### Adjustment of number of layers to a target ionisation energy in GaSe (P6_3/mmc)

The target is an ionisation energy of 5.878 eV for GaSe (P6_3/mmc), with a tolerance of 0.040 eV. The number of layers is varied between runs, each calculated with HSE06@PBE in GPAW 26.7.0. Structural relaxation preceded the calculations and was carried out with PBE+D3(BJ). At settings other than 1, 2, 3 and 4 layers, no runs could be done.

At 4 layers, the first calculation yields 5.616 eV. Since the search began at an end of the range and the result there is too low, only one side of the range is left to examine. The calculation at 3 layers gives 5.710 eV. The last step went in the right direction but not far enough. The next run is at 2 layers, further along, and gives 5.898 eV. This lies within the tolerance, and the search ends after three runs.